## Electron affinity among films that contain silicon

Calculations with PBE in Quantum ESPRESSO, done one candidate at a time, are used to find which of 9 films that contain silicon has an electron affinity of 4.342 eV within 0.070 eV. Each candidate's band gap, taken from earlier calculations, is shown in the following table.

```
candidate,crystal structure,film,band gap (eV)
SiS2(110),I-42d,14.0 Å,2.479
LaTaSi2O8(100),I-4m2,6.9 Å,3.115
Y2Si2SO6(110),–,"11 Å, S at the surface",4.216
SiC(11-20),P-6m2,6.2 Å,0.790
Si2N2O(110),Cmc2_1,14.2 Å,3.686
SiO2(100),C222_1,4.4 Å,5.438
CdSiO3(100),C2/m,6.7 Å,2.291
SiGe(010),Pmm2,"5.9 Å, H-capped",1.565
HfSiO4(010),Cmmm,9.8 Å,1.200
```

Earlier results for films that contain silicon show that those with a larger band gap mostly have a smaller electron affinity. This guides the choice among the candidates. HfSiO4(010) comes first. Its electron affinity is 5.558 eV. Too high a value calls for a larger band gap. The candidate LaTaSi2O8(100), with 3.115 eV, is calculated next and gives 4.032 eV. The last two points, taken on a straight line, suggest a band gap of about 2.726 eV. The best remaining match is SiS2(110), with 2.479 eV, and its result is 4.296 eV. That value meets the target of 4.342 eV, so this crystal is the one looked for.